The task: find the strain along [0001] under uniaxial stress at which Ti4C3 (R3m) has a volume per atom of 11.23 Å³, within 0.02 Å³. We calculate with PBEsol in VASP. We restrict the search to -2, -1, 0, +1 and +2 %, since these are the only settings at which a run is possible.

We begin at +1 %, which gives 11.38 Å³. The value so far is too high. Since stretching a crystal usually gives it more volume, we move to -1 %, which gives 11.23 Å³. This result meets the target within the tolerance, and the search ends.